## Share of Ge replaced by Si required for a target mean nearest-neighbour distance in KNaGeAs2 (C2)

To find the share of Ge replaced by Si giving KNaGeAs2 (C2) a mean nearest-neighbour distance of 2.714 Å (tolerance 0.001 Å), a series of PET-OMAD-S calculations was run in UPET. Calculations are available only at the following settings: 0, 25, 50, 75 and 100 %.

The first run, at 25 %, gives 2.736 Å. This is above the target. Since one run does not show which direction to take, a second run is made at 50 %. It gives 2.718 Å. The result moved toward the target without reaching it, so the setting is taken further to 100 %, giving 2.714 Å. This meets the target of 2.714 Å within the tolerance, and the search stops here.